Runs with HSE06@PBE in GPAW are used to find the biaxial strain in the (0001) plane at which GaIn3Se4 (P3m1) reaches a band gap of 0.79 eV. A deviation of up to 0.03 eV is accepted. Atomic positions and cells were relaxed beforehand with PBE+D3(BJ). Calculations are available only at -2, -1, 0 and +1 %.

A first calculation at 0 % yields 0.99 eV. The result is too high. A single run cannot show the direction. The next run is at +1 %, and it gives 0.77 eV. The result matches the target of 0.79 eV within the tolerance. No further run is needed. An exact value of 0.79 eV corresponds to about +0.91 %, by interpolation between the runs.